### HfTiPb2O6 (Pmm2): solving for the strain along [010] under uniaxial stress at a wanted mean nearest-neighbour distance

Target: mean nearest-neighbour distance of HfTiPb2O6 (Pmm2) equal to 2.0603 Å within 0.0005 Å, varying strain along [010] under uniaxial stress. Method PBE, code GPAW 26.7.0. The setting can only take the values -0.75, 0, +0.75 and +1.5 %.

First run, at 0 %: 2.0540 Å. The last value is too low, and stretching a crystal usually moves its atoms apart. The next setting is therefore +1.5 %, with a result of 2.0601 Å. This is on target: 2.0601 Å at +1.5 %. Total: two runs.